The strain along [001] under uniaxial stress needed for a chosen volume per atom in Ta5WC6 (Cmmm)

The question is at which strain along [001] under uniaxial stress the volume per atom of Ta5WC6 (Cmmm) reaches 10.811 Å³, within 0.007 Å³. We answer it with PET-OMAD-S calculations in UPET 0.3.1. Only -1.5, -1, -0.5 and 0 % are possible settings for a run here.

We start at 0 % and get 10.830 Å³. The value so far is too high. Since stretching a crystal usually gives it more volume, the next setting to try is −1 %, and it gives 10.759 Å³. Drawing a line through the last two points puts the target near −0.27 %. We take −0.5 %, the closest option, and get 10.794 Å³. Between −0.5 % and 0 %, which are neighbours, the result passes through 10.811 Å³. Still, neither run is within the tolerance. We report −0.5 % as the closest, at 10.794 Å³. A straight line between the two points gives about −0.26 % for the target.

The table below lists every run described above, in the order they were made.

```
strain (%)  volume per atom (Å³)
0                         10.830
−1                        10.759
−0.5                      10.794
```